## Picking a crystal by its band gap among crystals of two elements

Out of 10 crystals of two elements, we want the one with a band gap of 7.817 eV, within 0.200 eV. Candidates are calculated in turn with HSE06@PBE, using GPAW. Structure relaxation was done first, with LDA, and the values here build on those structures. Listed below is the known mean atomic mass for each of the candidates.

\begin{tabular}{lrr}
\hline
candidate & structure & mean atomic mass (u) \\
\hline
SnC & P6\_3mc & 65.36 \\
P3N5 & Imm2 & 20.37 \\
CdTe & wurtzite & 120.00 \\
SiO2 & P4\_2/mnm & 20.03 \\
SiO2 & P4\_12\_12 & 20.03 \\
LiF & rock salt & 12.97 \\
SnO2 & P4\_2/mnm & 50.24 \\
GeF2 & fluorite & 36.88 \\
Na2O & Pn-3m & 20.66 \\
GeO2 & P4\_2/mnm & 34.88 \\
\hline
\end{tabular}

Earlier results for crystals of two elements show that those with a higher mean atomic mass mostly have a smaller band gap. We use this to choose the next candidate.

Starting with Na2O, we get 2.042 eV. That is too low, so the next pick has a lower mean atomic mass: LiF, at 12.97 u. It gives 12.149 eV. Since that is too high, we choose P3N5, with a higher mean atomic mass of 20.37 u, and obtain 4.171 eV. Too low. We move to a lower mean atomic mass and take SiO2 (P4_2/mnm), with 20.03 u, which gives 7.845 eV. So this crystal is the one we were looking for.